Using mBJ in VASP 6.6.1, we looked for the strain along [010] under uniaxial stress at which the minimum direct gap of ZrHfTi2O8 (C222) comes to 3.188 eV, allowing a deviation of 0.007 eV. Before the calculations, the structures were relaxed with a different method, r2SCAN. Calculations are available only at -3, -1.5, 0, +1.5 and +3 %, so the answer is limited to these settings.

The first run, at +1.5 %, gives 3.210 eV. The value is above the target, but a single run gives no direction, so we tried -1.5 % next and obtained 3.137 eV. A linear estimate from the last two runs points to about +0.6 %. We used 0 %, as near to this as possible, and found 3.174 eV. Since the target of 3.188 eV lies between the results for 0 % and +1.5 %, which are neighbours among the available settings, and neither is within the tolerance, the search finds no suitable setting. The best is 0 % with 3.174 eV. A straight line through both results meets the target near +0.6 %.